**AlGa2Sb3 (I-4m2): adjusting shear strain between [110] and [001] to reach a set minimum direct gap**

At what shear strain between [110] and [001] does AlGa2Sb3 (I-4m2) have a minimum direct gap of 0.404 eV, within 0.005 eV? GLLB-SC runs in GPAW 26.7.0 are used to find out. Geometries were taken from PBE relaxations done before these calculations. The available settings are 0, +0.75, +1.5 and +2.25 %, and nothing in between can be run.

Starting at 0 % yields 0.498 eV. Already at an end of the range, the first run gave a value that is too high. That leaves settings on one side only. Next is +1.5 %, which gives 0.445 eV.

A straight line through the last two runs reaches the target near +2.66 %. The nearest available setting is +2.25 %, which gives 0.406 eV. Close enough to 0.404 eV. The search stops after three runs.